# Determination of the pressure at which TaVO5 (I4mm) attains a specified mean nearest-neighbour distance

A value of the pressure is sought for which TaVO5 (I4mm) has a mean nearest-neighbour distance of 1.806 Å, within 0.001 Å. The mean nearest-neighbour distance is calculated with rev-vdW-DF2 using CP2K 2026.2. Calculations are available only at the settings 0, 2, 4 and 6 GPa.

A first calculation is made at 6 GPa, with the result 1.782 Å.

The current value being too low, the next setting is taken on the side indicated by the fact that pressure usually brings the atoms closer together. At 4 GPa, 1.789 Å is found.

A straight line through the last two runs reaches the target at about −0.9 GPa. The nearest available setting, 0 GPa, gives 1.806 Å.

With this result inside the tolerance, the search is complete after three runs.